# Finding the biaxial strain in the (001) plane that gives Mg4HfTiO8 (P222_1) a chosen mean nearest-neighbour distance

This section finds the biaxial strain in the (001) plane at which Mg4HfTiO8 (P222_1) has a mean nearest-neighbour distance of 1.9872 Å, within 0.0006 Å. The runs use r2SCAN in VASP. Values can be obtained at 0, +0.8, +1.6 and +2.4 %, but not in between.

The first run, at +1.6 %, gives 1.9833 Å. The result so far is too low. Since stretching a crystal usually moves its atoms apart, the next setting is +2.4 %. It gives 1.9871 Å. The search ends here. At +2.4 %, the value is 1.9871 Å, within the tolerance. It took two runs.